Our goal is a band gap of 1.04 eV, within 0.05 eV, and the candidates are 12 films that contain indium. Each is calculated separately with PBE using CP2K 2026.2. The table below lists, for each candidate, the mean nearest-neighbour distance obtained in earlier calculations.

| candidate | crystal structure | film | mean nearest-neighbour distance (Å) |
|---|---|---|---|
| In2Bi3(11-20) | – | 12 Å, In at the surface | 3.093 |
| AlInCdO4(11-20) | R3m | 6.7 Å | 1.982 |
| InN(110) | rock salt | 9.8 Å | 2.279 |
| In2O3(0001) | R-3c | 12.1 Å | 2.124 |
| Ti2InC(11-20) | P6_3/mmc | 4.7 Å | 2.268 |
| YInN2(110) | P4/mmm | 7.1 Å | 2.355 |
| InSn2(100) | P2_1 | 8.9 Å | 3.116 |
| In3SbAsP(010) | Imm2 | 6.6 Å | 2.676 |
| Ga5In3Sb2N10(11-20) | – | 8 Å, Sb at the surface | 1.980 |
| Al2Ga5In3N10(11-20) | – | 8 Å, Al at the surface | 1.927 |
| Sc4InN5(010) | Immm | 4.6 Å | 2.172 |
| In3Sb2As(010) | Imm2 | 13.5 Å | 2.753 |

Among films that contain indium, a larger mean nearest-neighbour distance has mostly gone together with a smaller band gap in earlier results, and the search uses this to decide which candidate to try. We start with YInN2(110), for which the calculation gives 0.00 eV. Being below the target, the result points toward a smaller mean nearest-neighbour distance, so we calculate Al2Ga5In3N10(11-20) (1.927 Å) and find 1.03 eV. This crystal is therefore the one the search was looking for.